Which of 11 films that contain cadmium has an ionisation energy of 5.79 eV, within 0.05 eV? Candidates are calculated one after another with r2SCAN in GPAW.

Earlier calculations give the following values of band gap for the candidates.

```
candidate,crystal structure,film,band gap (eV)
Zn2CdO3(110),Cmc2_1,10.1 Å,1.09
CdS(11-20),wurtzite,4.1 Å,2.72
MgCdTe2(11-20),R3m,9.2 Å,2.38
CdO(110),zinc blende,9.0 Å,0.72
Cd3SeS2(010),Imm2,18.8 Å,1.52
CdHgSeS(11-20),R3m,8.6 Å,1.39
MgCd2Te2Se(010),Cm,9.0 Å,2.25
CdCl2(001),Pnnm,9.7 Å,3.07
InCd2CuS4(100),I-42m,14.1 Å,0.91
Cd3TeSe2(110),Cmc2_1,8.7 Å,1.91
CdSnPbTe3(11-20),P3m1,8.8 Å,0.77
```

For films that contain cadmium, earlier calculations indicate that the ionisation energy is mostly higher where the band gap is larger. Candidates are selected with this in mind.

The search starts with Cd3TeSe2(110), for which 5.92 eV is obtained. Since the value is too high, CdHgSeS(11-20) is calculated next for its smaller band gap of 1.39 eV. The result is 5.89 eV. The result is too high. Zn2CdO3(110), whose band gap is smaller at 1.09 eV, follows and gives 5.80 eV. This crystal is therefore the one that was sought, and the search ends.